We ask at which biaxial strain in the (100) plane the in-plane stress of TaNbW2Mo2 (Amm2) reaches -5.069 GPa, within 0.900 GPa, and answer with MACE-MPA-0 calculations in MACE 0.3.16. Here the calculation accepts only a few settings, namely -1.6, -0.8, +0.8 and +1.6 %.

We start with -1.6 % and obtain -9.519 GPa. The value so far is too low. Since more stretching needs more tensile stress, we move to -0.8 %, which gives -4.651 GPa. We are now within the tolerance, so no further run is needed. The search takes two runs in total. For exactly -5.069 GPa, interpolation between the runs suggests about -0.869 %.